## Tuning the density of AlGaIn2O6 (P-6m2) by biaxial strain in the (0001) plane

The aim here is a density of 6.38 g/cm³ for AlGaIn2O6 (P-6m2), accurate to 0.02 g/cm³, and the setting to vary is the biaxial strain in the (0001) plane. All runs use MACE-MPA-0 in MACE. It is worth stating the constraint explicitly: the only settings available for runs are -4.5, -3, -1.5 and 0 %.

At 0 %, the starting point, the result is 6.03 g/cm³. The value so far is too low. Since stretching a crystal usually lowers its density, the next setting should lie on the side this indicates, and so we take -1.5 %, which gives 6.14 g/cm³. A straight line through the last two runs reaches the target at about -4.8 %. The nearest available setting is -4.5 %, and it gives 6.38 g/cm³. That lies within the tolerance of the target, so the search ends here.